We searched 12 crystals that contain tellurium for a band gap of 1.245 eV (within 0.100 eV). The band gap of each candidate was computed in turn with rSCAN in VASP. Below, the candidates are listed together with their known mean atomic mass.

| candidate | mean atomic mass (u) |
|---|---|
| Na2Cd3Te4 (P-43m) | 99.29 |
| ZnTe (wurtzite) | 96.49 |
| Be4Te3Se (P-43m) | 62.23 |
| ZnTe (P6_422) | 96.49 |
| CsNaTe (P4/nmm) | 94.50 |
| Sn3Te2S (I4/mmm) | 107.23 |
| LiSbTe2 (R-3m) | 95.97 |
| Be2TeSe (P-4m2) | 56.15 |
| Cs2Na2TeS (P4mm) | 78.58 |
| Sn3TeSe2 (P-3m1) | 106.95 |
| AgSbTe2 (R-3m) | 121.21 |
| MgHgTeSe (R3m) | 107.87 |

In earlier results for crystals that contain tellurium, candidates with a higher mean atomic mass mostly had a smaller band gap, so we let the mean atomic mass steer the search.

For Be4Te3Se, the first candidate, we obtain 2.325 eV. This is too high, so we turn to a crystal with a higher mean atomic mass: Cs2Na2TeS, whose mean atomic mass is 78.58 u. It gives 2.598 eV. Contrary to the rule of thumb, Cs2Na2TeS takes us further from the target. The mean atomic mass evidently does not decide everything, and the search goes on. Being above the target, this calls for a candidate with a higher mean atomic mass. Sn3Te2S, at 107.23 u, gives 0.000 eV. Drawing a straight line through the last two points, we expect the target at a mean atomic mass of roughly 93.50 u. CsNaTe, at 94.50 u, is the nearest of those remaining and gives 2.501 eV. A straight line through the last two results puts the target at a mean atomic mass of about 100.89 u. Of the candidates left, Na2Cd3Te4 comes nearest, with 99.29 u, and it gives 1.305 eV. This is within the tolerance of the target value, so this crystal is the one we were looking for, found after five runs.